Among 8 crystals that contain tungsten, a crystal is sought with a formation energy of -1.495 eV/atom, within a tolerance of 0.070 eV/atom. The formation energy of each candidate is calculated in turn with PBE, using GPAW.

Known values of the mean atomic mass for all candidates are collected in the table below.

| candidate | mean atomic mass (u) |
|---|---|
| Co2ReWO8 (P2) | 51 |
| TiWSe5 (I4mm) | 90 |
| CrWO6 (P4/n) | 41 |
| NbWCN (P3m1) | 76 |
| W2MoGe6 (C222) | 100 |
| W3MoB8 (P3m1) | 61 |
| VWO5 (Pmm2) | 45 |
| ZrWGe2 (Immm) | 105 |

Previous results for crystals that contain tungsten indicate that the formation energy is mostly higher where the mean atomic mass is higher. This relation informs the selection.

The search begins with VWO5, whose formation energy is calculated to be -2.159 eV/atom. To raise the result, the search moves to a higher mean atomic mass, selecting NbWCN (76 u). The value obtained is -0.599 eV/atom. A straight line through the last two results places the target at a mean atomic mass of about 58 u. Of the remaining candidates, W3MoB8 comes closest, with 61 u, and gives -0.368 eV/atom. The result for W3MoB8 has moved away from the target, contrary to the rule of thumb, which indicates that the mean atomic mass is not the only factor involved. The search nonetheless continues. Since the value exceeds the target, the next candidate should have a lower mean atomic mass. The choice falls on Co2ReWO8 (51 u), which gives -1.474 eV/atom. This crystal is therefore the one sought, and the search ends.